The task is to find the pressure that brings the minimum direct gap of Ba2ZrTiO6 (P4/mmm) to 2.381 eV, within 0.010 eV. Each run is a calculation with PBE in FLEUR. Calculations are available only at the following settings: 0, 4, 8 and 16 GPa.

We begin at 0 GPa. The result is 2.311 eV.

The value from the first run is too low. That run used the outermost setting, so nothing lies further in that direction. We therefore turn to 4 GPa, and obtain 2.375 eV. This is within the tolerance. No further run is needed.